## Search over thickness of a film with (100) faces for a wanted surface energy of MgGeN2 (Pna2_1)

The question was which thickness of a film with (100) faces gave MgGeN2 (Pna2_1) a surface energy of 1.594 J/m², within 0.002 J/m². It was answered with calculations using PET-OMat-S in UPET 0.3.1. Calculations could be carried out only at 5.5, 8.2, 11 and 13.7 Å.

Starting at 8.2 Å, the calculated value was 1.580 J/m². The result was too low. With only one point, the direction was unknown, so 11 Å was tried next, and it gave 1.595 J/m². With the result within the tolerance around the target of 1.594 J/m², the search was complete after two runs.